## The maximum zone-centre phonon frequency without LO shift of crystals with the half-Heusler structure and a search for a target value

Using UPET with PET-OMat-S, the maximum zone-centre phonon frequency without LO shift is calculated for one candidate at a time, to find which of 10 crystals with the half-Heusler structure has a value of 346 cm⁻¹, within 9 cm⁻¹.

For each candidate, the volume per atom has been calculated before, and the values are given in the table below.

```
candidate  volume per atom (Å³)
InAuBi                     27.4
ZrPtGe                     19.9
DyPtBi                     25.5
LaPtSb                     26.9
ZrNiGe                     16.9
MgAgN                      14.0
MgCuN                      11.3
PtIrSi                     15.3
ZrPdGe                     19.6
HfPdGe                     19.3
```

For crystals with the half-Heusler structure, previous calculations suggest that a larger volume per atom usually goes together with a smaller value of the maximum zone-centre phonon frequency without LO shift. The search made use of this trend.

The search starts with InAuBi, which gives 88 cm⁻¹. Since the result is below the target, a crystal with a smaller volume per atom is chosen next. This is MgCuN, whose volume per atom is 11.3 Å³, and it gives 338 cm⁻¹. This result is close enough to the target of 346 cm⁻¹, so the search ends with this crystal after two runs.